### Screening of films that contain zinc for a target band gap

The search concerned 11 films that contain zinc. A band gap of 1.63 eV, with a tolerance of 0.09 eV, was to be found, and the candidates were calculated one at a time at the PBEsol level with VASP. The mean nearest-neighbour distance of each candidate is known from earlier calculations and is listed below.

```
candidate	crystal structure	film	mean nearest-neighbour distance (Å)
ZnCdPt2(110)	P4/mmm	4.1 Å	2.69
ZnCu3(110)	Pmmm	4.2 Å	2.50
ScZn(110)	CsCl type	14.0 Å	2.84
ZnCdTeSe(11-20)	P3m1	4.3 Å	2.48
Zr2ZnNiGe2(010)	Immm	7.7 Å	2.58
ZnSb(010)	Pbca	3.8 Å	2.54
Zn6TeSe3S2(100)	C2	11.9 Å	2.35
Mg3ZnS4(11-20)	P-6m2	8.4 Å	2.38
MgZn3O4(11-20)	P3m1	4.9 Å	1.90
MgZnAg6(100)	–	8 Å, Zn at the surface	2.77
MgZnO2(010)	Pmc2_1	16.8 Å	1.94
```

Among films that contain zinc, a larger mean nearest-neighbour distance has mostly been found together with a smaller band gap in earlier results. The choice of the next candidate is guided by this. ZnCu3(110) was calculated first, yielding a band gap of 0.00 eV. A result below the target was obtained, so MgZnO2(010) was selected, having a smaller mean nearest-neighbour distance of 1.94 Å. The calculation gave 1.64 eV. The target of 1.63 eV is met by MgZnO2(010), with 1.64 eV. The search required two runs.